The task: find the share of Al replaced by In that gives AlP (zinc blende) a Poisson's ratio of 0.290, within 0.001. We calculate with PBEsol in VASP 6.6.1. Only a fixed set of settings is available: 0, 25, 50, 75 and 100 %.

The search starts at 100 %, with a result of 0.292. The first run used a setting at one end of the range and gave a value that is too high. Only settings on one side remain. The next run therefore uses 75 %, which gives 0.289. That is close enough to 0.290, and we stop here after two runs. An interpolation gives about 83.3 % for exactly 0.290.